The question was which of 11 crystals that contain phosphorus had a formation energy of -0.30 eV/atom, within 0.02 eV/atom. The formation energy was calculated for one candidate at a time with SevenNet-l3i5+D3(BJ) in SevenNet.

The following table gives the known mean atomic mass of each candidate.

```
candidate      structure  mean atomic mass (u)
Ga4SbAs2P           Amm2                 72.68
Cu3PS4            Pmn2_1                 43.73
SrCd2P2            P-3m1                 74.88
SbAsP2                P1                 64.66
In7As3P3N           Imm2                 81.10
Ga4InAs4P             Cm                 72.44
Al2In3As3P2          R3m                 68.51
Al4In4Sb4AsP3        R3m                 76.38
KPH2SO3               Cm                 19.02
GaInAsP           Pmn2_1                 72.61
Zn2PCl              P3m1                 49.30
```

In earlier results for crystals that contain phosphorus, those with a higher mean atomic mass tended to have a higher formation energy. Candidates were chosen with this in mind.

The calculation for In7As3P3N, the starting candidate, gave -0.10 eV/atom. Too high. The search moved to a lower mean atomic mass and chose Ga4InAs4P, at 72.44 u, which gave -0.30 eV/atom. As this crystal met the target of -0.30 eV/atom, it was taken as the result of the search.